The biaxial strain in the (100) plane at which WMoN3F3 (Cm) has a volume per atom of 16.825 Å³ (tolerance 0.070 Å³) is determined from a series of PET-OMat-S calculations with UPET. Calculations are available only at -2.4, -1.2, 0, +1.2 and +2.4 %.

An initial calculation at −2.4 % gives 15.381 Å³.

It is known that stretching a crystal usually gives it more volume. As the value so far is too low, the search continued with −1.2 %. The result was 15.720 Å³.

A straight line through the last two runs reaches the target at about +2.7 %. The nearest available setting is +2.4 %, which gives 16.803 Å³.

This meets the target within the tolerance. No further runs were made.